To find which of 13 crystals of four elements reaches a minimum direct gap of 3.5 eV to within 0.1 eV, candidates were calculated in turn using revPBE as implemented in GPAW. All calculations start from geometries that had been relaxed with PBEsol. The mean atomic mass of each candidate is already known and is listed in the following table.

| candidate | mean atomic mass (u) |
|---|---|
| Sc3GaIn2N6 (P3m1) | 43.2 |
| TiPbSO2 (Pmm2) | 63.8 |
| YGa2InO6 (R32) | 43.9 |
| BaTiFe2O6 (R3) | 39.3 |
| CsHfCu3Se4 (P-43m) | 90.9 |
| Ga4SbAs2P (P-42m) | 72.7 |
| Zn2SbAsO7 (C2/m) | 39.9 |
| V2AlGaSe8 (C2) | 69.2 |
| Zr2TiSiO8 (I-4m2) | 32.2 |
| Al4GaB7N12 (P3m1) | 17.6 |
| K2MgHfO4 (C2/m) | 43.1 |
| Zn3Cd3Te5Se (Cm) | 104.2 |
| Mg2HgTe2Se (P3m1) | 97.2 |

The choice was guided by earlier results for crystals of four elements, in which a higher mean atomic mass usually accompanied a smaller minimum direct gap.

A calculation for Mg2HgTe2Se, the first candidate, yields 0.5 eV. The result lies below the target, and the search moves to a lower mean atomic mass. For Zr2TiSiO8 (32.2 u) the calculation yields 3.5 eV. Its result meets the target of 3.5 eV within the tolerance, which identifies it as the crystal sought.